The pressure at which the minimum direct gap of SrS (rock salt) reaches 3.106 eV, within 0.010 eV, was determined from r2SCAN calculations performed with VASP 6.6.1. The search is limited to the values 0, 2, 4, 6 and 8 GPa, at which calculations can be performed.

At 0 GPa, a value of 3.384 eV was obtained. The first run sat at the edge of the available settings and exceeded the target. The search therefore moved inward to 4 GPa, where the result was 3.244 eV. Linear estimation from the last two runs gives approximately 7.9 GPa. The calculation was therefore performed at 8 GPa, the nearest setting available, and gave 3.108 eV. Agreement within the tolerance was thereby reached after three runs, and the search was ended.